I am searching for the thickness of a film with (001) faces that brings the net spin moment per atom of MnSi (P2_13) to 1.064 μB, within 0.020 μB. Each run is a PBEsol calculation in the unnamed code. For this, I am restricted to runs at 4.5, 6.7, 8.9 and 11.2 Å.

At 11.2 Å the result is 0.705 μB.

My starting point was already at the end of the range, and the result there was too low. That leaves only one direction to go, so the next run was 6.7 Å, which gave 0.848 μB.

The last step went the right way but not far enough, so I went further, to 4.5 Å. It gives 1.064 μB.

That meets the target: 4.5 Å gives 1.064 μB, after three runs in total.